I search for the biaxial strain in the (10-10) plane that brings the maximum atomic spin moment of TiVCrN3 (P3m1) to 2.328 μB ± 0.007 μB, calculating with PBE in GPAW. I can run calculations only at the following settings: -1.6, -0.8, 0, +0.8 and +1.6 %.

I start at 0 % and obtain 2.300 μB. The value is below the target. To find the direction, I run a second point at +0.8 %, which gives 2.330 μB.

It matches the target of 2.328 μB within the tolerance. Search complete. I estimate by interpolation that exactly 2.328 μB corresponds to about +0.747 %.